TaNb4N5 (Amm2): setting the mean nearest-neighbour distance through the choice of biaxial strain in the (001) plane

Which biaxial strain in the (001) plane brings the mean nearest-neighbour distance of TaNb4N5 (Amm2) to 2.2505 Å, within 0.0008 Å? Calculations with PET-OMat-S in UPET can answer this. It should be said that the calculations are restricted to 0, +0.75, +1.5 and +2.25 %.

At 0 %, the calculation gives 2.2393 Å. At this point the result is too low. It is known that stretching a crystal usually moves its atoms apart, so the search moves to +1.5 %. This gives 2.2509 Å. This meets the target within the tolerance. The search is complete after two runs. Exactly 2.2505 Å would be expected at about +1.448 %, by interpolation between the runs.